For W2Mo2Te5S3 (Pm), the strain along [100] under uniaxial stress is varied until the mean nearest-neighbour distance comes within 0.0008 Å of 2.5274 Å. All runs use PBE+D3(BJ) in GPAW. Only -1.5, -0.75, 0, +0.75 and +1.5 % can be used as settings.

First run: 2.5322 Å at 0 %.

The last result was too high. The choice of the next setting follows from the fact that stretching a crystal usually moves its atoms apart. That setting is -0.75 %. It yields 2.5278 Å. This is within tolerance. The search ends at -0.75 %, with 2.5278 Å, after two runs.